Which of 9 crystals that contain boron has an effective hole mass of 0.276 mₑ, within 0.010 mₑ? The effective hole mass is calculated with LDA in GPAW, one candidate at a time. Before these calculations, the structures had been relaxed with a different method, PBEsol. For each candidate, the table lists the band gap obtained in earlier calculations.

```
candidate  structure  band gap (eV)
BP          wurtzite            1.0
B3SbAsP           Cm            0.6
GaB2P3          Imm2            0.5
B4Sb2AsP       I-42m            0.7
B4AsP3         I-42m            1.2
CuBS2          I-42d            1.6
AlGaB2N4        Amm2            3.1
Al3BAs4         Amm2            0.4
GaBP2            R3m            0.3
```

Earlier results for crystals that contain boron show that those with a larger band gap mostly have a larger effective hole mass. This guides the choice of candidates.

The first candidate is BP. Its effective hole mass comes out as 0.366 mₑ.

This is too high, so a crystal with a smaller band gap is taken next: GaB2P3, with 0.5 eV. It gives 0.281 mₑ.

The search ends here after two runs: this crystal meets the target.